At which pressure does the band gap of BiClO (P4/nmm) reach 2.67 eV, within 0.01 eV? PBE+D3(BJ) calculations in GPAW 26.7.0 answer this. Only 0, 2, 4, 6 and 8 GPa are available as settings for the runs.

We begin with 0 GPa. The result is 2.61 eV. We start at the end of the available settings, and the value comes out too low. The remaining settings all lie on one side, so we take 4 GPa next and find 2.71 eV. The linear estimate from the last two runs points to about 2.4 GPa. We run at 2 GPa, the closest available setting, and obtain 2.67 eV. We accept this result, since it falls within the tolerance around the target 2.67 eV. The search ends after three runs.